Our goal is a Debye temperature of 313.41 K, within 20.00 K, among 12 crystals that contain indium. We compute the Debye temperature of one candidate after another with PBEsol in VASP. From earlier calculations, each candidate has the following volume per atom:

| candidate | structure | volume per atom (Å³) |
|---|---|---|
| Sc3InN4 | P4/mmm | 11.57 |
| MgMn6InC2 | Fm-3m | 11.40 |
| Ga3InAs4 | P-43m | 23.99 |
| InCd2AgSe4 | I-42m | 27.77 |
| InCuAg2 | P3m1 | 16.90 |
| AlGa2InO6 | P-3m1 | 10.69 |
| In2CdS4 | I-4 | 25.22 |
| AlInB2N4 | P3m1 | 9.23 |
| YInCd2O5 | P6_3/mmc | 15.08 |
| In3SbP2 | Imm2 | 28.19 |
| NaIn3Sb2Te2 | P-4m2 | 36.38 |
| Mg4GaInAg2S8 | Amm2 | 22.41 |

For crystals that contain indium, earlier results link a larger volume per atom to a lower Debye temperature in most cases. We let this steer the search. For InCuAg2, our first candidate, the Debye temperature is 210.50 K. The value is too low. Next comes MgMn6InC2, whose volume per atom of 11.40 Å³ is smaller, and it gives 539.52 K. Joining the last two results with a straight line, we expect the target near a volume per atom of 15.18 Å³. The nearest candidate left is YInCd2O5, with 15.08 Å³. It yields 316.80 K. So this is the crystal we want. The search takes three runs in total.